We want to find the pressure at which the mean nearest-neighbour distance of HfSiC2 (P3m1) reaches 1.944 Å, within 0.001 Å. To answer this, we run calculations with PET-OMAD-S in UPET. We can only run the calculations at 0, 2, 4 and 6 GPa.

We start at 0 GPa and obtain 1.951 Å. So far the result is too high. We know that pressure usually brings the atoms closer together. This points to 2 GPa, which yields 1.944 Å. The result falls within the tolerance, so no further run is needed.